Which of 11 crystals of space group F-43m has a band gap of 0.794 eV, within 0.080 eV? To find out, the band gap is calculated with vdW-DF-cx in SIESTA 5.4.2, one candidate at a time.

Previous calculations supply the starting point here, namely the formation energy of each candidate:

| candidate | formation energy (eV/atom) |
|---|---|
| TaIrWMo | -0.09 |
| BaSrHfTiO6 | -3.66 |
| RbLaMgMoO6 | -2.81 |
| Li2InPd | -0.44 |
| ZrAl2Ru | -0.52 |
| LiZrAlPd | -0.61 |
| TaRuWMo | -0.09 |
| TiAl2Ru | -0.56 |
| Li2InPt | -0.51 |
| LiHfAlPd | -0.57 |
| Li2InAg | -0.28 |

Past results for crystals of space group F-43m suggest that a higher formation energy mostly comes with a smaller band gap. The search leans on that tendency when picking candidates. The search starts with Li2InPd, which gives 0.000 eV. The result falls short, which calls for a crystal with a lower formation energy. The choice falls on LiHfAlPd, at -0.57 eV/atom, and the calculation gives 0.743 eV. That is within the tolerance, so this crystal is the one the search was looking for, found after two runs.